Finding the biaxial strain in the (001) plane that gives Sc2Nb2CuAu (Cm) a chosen in-plane stress

The question: at which biaxial strain in the (001) plane does the in-plane stress of Sc2Nb2CuAu (Cm) reach 1.62 GPa, within 0.20 GPa? Calculations with PBEsol in VASP answer it. Only the settings -1.5, -0.75, +0.75 and +1.5 % are open to us.

The first run, at −0.75 %, gives −0.86 GPa. So far the value is too low. We know that more stretching needs more tensile stress. The search therefore moves to +0.75 %. The result is 0.77 GPa. A linear estimate from the last two runs points to about +1.53 %. The closest setting we can use is +1.5 %. The result there is 1.48 GPa. The result is close enough to 1.62 GPa. The search is complete after three runs.

The runs above are summarized in the table below. They appear in the order in which they were made.

| strain (%) | in-plane stress (GPa) |
|---|---|
| −0.75 | −0.86 |
| 0.75 | 0.77 |
| 1.5 | 1.48 |